To find a maximum atomic spin moment of 3.8 μB within 0.2 μB among 11 crystals that contain tin, the candidates are calculated one by one with PBE+U in VASP 6.6.1.

Earlier calculations provide the volume per atom for all candidates. These values are collected below.

<table>
<tr><th>candidate</th><th>structure</th><th>volume per atom (Å³)</th></tr>
<tr><td>Eu2Ge4Sn3</td><td>Cmce</td><td>25.86</td></tr>
<tr><td>K2Fe3SnF12</td><td>C2/m</td><td>17.43</td></tr>
<tr><td>Mn4Sn2Sb2O13</td><td>P1</td><td>13.62</td></tr>
<tr><td>MnSnO3</td><td>R-3</td><td>12.53</td></tr>
<tr><td>NaNiSnF6</td><td>P321</td><td>13.61</td></tr>
<tr><td>TlFeSn2O6</td><td>P4mm</td><td>14.92</td></tr>
<tr><td>Eu3Ga3Sn4</td><td>I-43d</td><td>27.26</td></tr>
<tr><td>Sr2EuAu8Sn3</td><td>Pnnm</td><td>23.88</td></tr>
<tr><td>VSnBiO5</td><td>P-1</td><td>16.57</td></tr>
<tr><td>K2Co3SnF12</td><td>R-3m</td><td>17.00</td></tr>
<tr><td>LaGdCu4Sn4</td><td>P4mm</td><td>21.46</td></tr>
</table>

Among crystals that contain tin, a larger volume per atom mostly goes with a larger maximum atomic spin moment, according to earlier results. The search makes use of this.

The calculation for Eu3Ga3Sn4, taken first, yields 6.7 μB.

This result is too high, so the next candidate has a smaller volume per atom: LaGdCu4Sn4, with 21.46 Å³. It gives 6.9 μB.

With LaGdCu4Sn4, the result moved away from the target. The volume per atom is therefore not all that counts, and further candidates are needed. To bring the value down, the next candidate is TlFeSn2O6, with a smaller volume per atom of 14.92 Å³. Its result is 3.7 μB.

This crystal fulfils the condition, which concludes the search.